We search 16 crystals that contain bismuth for one with a formation energy of -2.3218 eV/atom, allowing 0.0900 eV/atom either way. Each candidate is calculated on its own, with PBE in Quantum ESPRESSO 7.5. Before we start, it helps to look at the volume per atom of each candidate. These values come from earlier calculations:

```
candidate,structure,volume per atom (Å³)
Cs2InBiCl6,Fm-3m,37.8
NaLiBi2O6,Cmmm,13.7
Cs2InBiBr4Cl2,I4/mmm,41.2
Ag3Bi,Cu3Au type,21.1
La2RuBiO6,R3,15.2
GaInBi2,P4/mmm,28.1
In2Ni2Bi,P3m1,20.1
CrBiO3,P4mm,12.4
NbSi2BiO8,I-4m2,11.9
K2TaBiO6,Fm-3m,14.0
Ba2PbBiO6,C2/m,16.7
In3Pd8Bi,P-6m2,17.7
TiCuBi,P6_3/mmc,18.7
Ba2TaBiO6,C2/m,16.1
AgBiSe2,P4/mmm,25.4
TaPb2BiS6,C2/m,25.5
```

Earlier results for crystals that contain bismuth show that those with a larger volume per atom mostly have a higher formation energy. We use this to guide our choice. First we calculate CrBiO3 and get a formation energy of -1.4832 eV/atom. Since the result is too high, the next candidate should have a smaller volume per atom. We take NbSi2BiO8 (11.9 Å³) and get -2.2859 eV/atom. This is the one we were after, with the target of -2.3218 eV/atom met, and the search ends after two runs.